Which of 11 crystals that contain chromium has an elastic constant C13 of 166.7 GPa, within 4.0 GPa? We calculate the elastic constant C13 one candidate at a time with SevenNet-0 in SevenNet.

Earlier calculations provide the volume per atom for every candidate, as summarised below.

```
candidate   structure  volume per atom (Å³)
Zr4CrC2N3      I4/mmm                 12.04
TiTa3Cr2C6         P3                 11.03
CrInCN         P4/mmm                 11.74
CrW2MoN4        P-3m1                  9.92
TaCrC2           R-3m                 10.03
TiCrC2           R-3m                  9.16
TiVCr2C2         P4mm                 10.57
NbCr2CN2         P3m1                  9.64
MnZnCrAl9       P-6m2                 15.27
CrNi4            I4/m                 10.87
CrMoB2         I4_1md                  9.43
```

Since earlier results for crystals that contain chromium show a larger volume per atom mostly accompanying a lower elastic constant C13, the search among them relied on this tendency.

1. Starting with TiVCr2C2, the calculated elastic constant C13 is 224.7 GPa.
2. Since the result lies above the target, we turn to a crystal with a larger volume per atom, namely Zr4CrC2N3 (12.04 Å³), which yields 121.3 GPa.
3. A linear estimate from the last two results places the target near a volume per atom of 11.39 Å³, so we take CrInCN, the closest remaining candidate at 11.74 Å³, which yields 131.2 GPa.
4. Since the result lies below the target, we turn to a crystal with a smaller volume per atom, namely CrNi4 (10.87 Å³), which yields 169.1 GPa.

This crystal therefore meets the target of 166.7 GPa, which completes the search after four runs.